LDA calculations in GPAW locate the pressure that gives RbPbI2Br (Pmmm) a density of 5.925 g/cm³, within 0.070 g/cm³. The setup permits calculations at 0, 2, 4 and 8 GPa and at no other settings.

We start at 0 GPa and obtain 5.124 g/cm³. The current result is too low, and pressure raises the density. The search therefore tries 2 GPa next and obtains 5.586 g/cm³. The straight line through the two latest runs hits the target at about 3.5 GPa. We take 4 GPa, the nearest setting, and obtain 5.946 g/cm³. This lies within the tolerance around the target of 5.925 g/cm³, so the search stops after three runs.

The table below lists every run described above, in the order we made them.

```
pressure (GPa),density (g/cm³)
0,5.124
2,5.586
4,5.946
```